Which of 10 crystals of space group C2/m that contain copper has a shear modulus of 62.24 GPa, within 1.00 GPa? To answer this, we run EAM calculations in LAMMPS, one candidate at a time.

Earlier calculations give the mean nearest-neighbour distance of each candidate, as listed below.

| candidate | mean nearest-neighbour distance (Å) |
|---|---|
| Co3NiCu2 | 2.5050 |
| CoNiCu | 2.4920 |
| Al3Cu4 | 2.5778 |
| Co3Cu | 2.5051 |
| CuAu2Pt3 | 2.6988 |
| Cu6Ag | 2.5452 |
| Co2Cu | 2.4954 |
| Cu5Pt | 2.5305 |
| CoCuAg2 | 2.7169 |
| Ti2CuMo9 | 2.6982 |

To choose the next candidate, I rely on earlier results for crystals of space group C2/m that contain copper: those with a larger mean nearest-neighbour distance mostly have a lower shear modulus.

The search opens with Cu6Ag, which gives 41.57 GPa.

Because the result is too low, we move to a smaller mean nearest-neighbour distance and choose CoNiCu (2.4920 Å). Its result is 70.33 GPa.

We fit a straight line to the last two results and obtain a mean nearest-neighbour distance of about 2.5070 Å for the target. The closest remaining candidate, Co3Cu with 2.5051 Å, gives 62.05 GPa.

This matches 62.24 GPa within the tolerance, so the search ends here after three runs.